For BaTiO3 (cubic perovskite), we search for the strain along [001] under uniaxial stress that brings the density to 6.28 g/cm³. A result within 0.01 g/cm³ counts as a match. The method is LDA, and the program is Quantum ESPRESSO 7.5. Only the following settings are possible for the runs: -2, -1, 0, +1 and +2 %.

We begin with a run at −2 %. It gives 6.37 g/cm³.

The value so far is too high. We know that stretching a crystal usually lowers its density. So the next run used −1 %. It gave 6.34 g/cm³.

The last two runs give a linear estimate of about +1.0 %. The nearest available setting is +1 %. It gives 6.27 g/cm³.

That is close enough to the target of 6.28 g/cm³. The search stops here.